Calculations with LDA in Quantum ESPRESSO 7.5 serve to locate the biaxial strain in the (0001) plane at which AlBN2 (R3m) reaches a volume per atom of 7.966 Å³, within 0.010 Å³. Only the settings -1, -0.5, 0, +0.5 and +1 % were available for the runs.

At −1 %, the first run yields 7.898 Å³.

It is known that stretching a crystal usually gives it more volume. With the current value too low, this points to −0.5 %, and the result there is 7.966 Å³. With this value inside the tolerance, the search stops after two runs.